Exercise: which of 16 crystals that contain tungsten has a formation energy of −2.23 eV/atom, within 0.10 eV/atom? The formation energy is calculated with PBEsol in VASP, one candidate at a time. The table lists the mean nearest-neighbour distance for each candidate. These values come from earlier calculations.

```
candidate          mean nearest-neighbour distance (Å)
RuWO4 (Cmmm)                                     1.959
Hf2TiWO8 (Pm)                                    1.994
CuPtW6 (Pm-3)                                    2.532
HfW3Si8 (Cmmm)                                   2.624
TiTaW2 (P4/mmm)                                  2.753
Ir2W (Cmcm)                                      2.694
Ga12W (Im-3)                                     2.744
CrWMoO9 (P2/m)                                   1.846
WB2 (P6/mmm)                                     1.962
TiAl5WMo (P4/mmm)                                2.744
CoW (WC type)                                    2.598
MgW2O6 (P-31m)                                   1.991
W3MoO12 (Cm)                                     1.796
CrWAsO (P4/nmm)                                  2.244
Ag2W3 (Fmmm)                                     2.715
Cr2WN3 (P-6m2)                                   2.054
```

To choose, we look at earlier results for crystals that contain tungsten. There, a higher formation energy mostly goes with a larger mean nearest-neighbour distance.

The search begins with HfW3Si8, which gives −0.43 eV/atom. The result lies above the target. So we turn to WB2, which has a smaller mean nearest-neighbour distance of 1.962 Å. Its value is −0.13 eV/atom. For WB2 the value moved the wrong way. The rule of thumb fails here. The mean nearest-neighbour distance alone does not decide the result. We continue. We are too high. A crystal with a smaller mean nearest-neighbour distance should help. W3MoO12 has 1.796 Å and gives −2.16 eV/atom. This matches the target of −2.23 eV/atom, so this crystal is the answer.